Using MACE at the MACE-MPA-0 level, we search for the pressure at which NiPdPt2Si4 (Pm) attains a lattice parameter a of 5.4506 Å, to within 0.0060 Å. The search is restricted to the discrete settings 0, 5, 10, 15 and 20 GPa.

A first run is performed at 5 GPa and gives 5.4085 Å. The present value is too low. Because pressure usually shortens the lattice parameters, the appropriate next setting is 0 GPa, and this yields 5.4488 Å. This value meets the target within the tolerance, and no further calculations are required.